Selecting from crystals of space group Pmmm by Fermi velocity

This search aims to identify, among 14 crystals of space group Pmmm, one whose Fermi velocity equals 4.722 ×10⁵ m/s within 0.090 ×10⁵ m/s. The Fermi velocity of each candidate is computed individually with PBEsol in GPAW. The volume per atom of each candidate is known from earlier calculations and is listed below.

```
candidate,volume per atom (Å³)
TiIrSi2,13.528
TiAlCoRh,13.079
TiAlCoIr,13.220
AlCo2Pt,12.322
AlCoCu,14.222
ScTaGa2,16.880
FeCoPd2,13.028
NbCoAgRu,14.093
VMoSi2,13.410
NbCoRuMo,13.962
FePd2Pt,14.160
AlNiCuMo,12.869
ZrTaSi2,16.434
CoNiPtRu,12.407
```

Among crystals of space group Pmmm, earlier results indicate that a larger volume per atom mostly goes with a higher Fermi velocity. The search uses this as a guide.

The first candidate is NbCoAgRu, with a calculated Fermi velocity of 2.821 ×10⁵ m/s. Because the result lies below the target, the choice falls on a crystal with a larger volume per atom, namely ZrTaSi2 (16.434 Å³). The calculated value is 5.642 ×10⁵ m/s. As the value is too high, a candidate with a smaller volume per atom is selected, namely AlCoCu, with 14.222 Å³. Its result is 4.668 ×10⁵ m/s. This crystal is therefore the one sought, and the search ends here.